Reaching a target strain normal to the plane in Mo2SeS3 (P3m1) through the biaxial strain in the (0001) plane

The task is to find the biaxial strain in the (0001) plane that gives Mo2SeS3 (P3m1) a strain normal to the plane of −1.04 % within 0.10 %. Each run is a PBE+D3(BJ) calculation in VASP 6.6.1. Runs are restricted to the following settings: -3, -1.5, +1.5 and +3 %.

The first run, at +1.5 %, gives −0.52 %. So far the value is too high. The next setting follows from the fact that a crystal that is stretched in a plane usually gets thinner across it, which points to +3 %. Its result is −1.02 %. That result is within the tolerance of the target, which ends the search.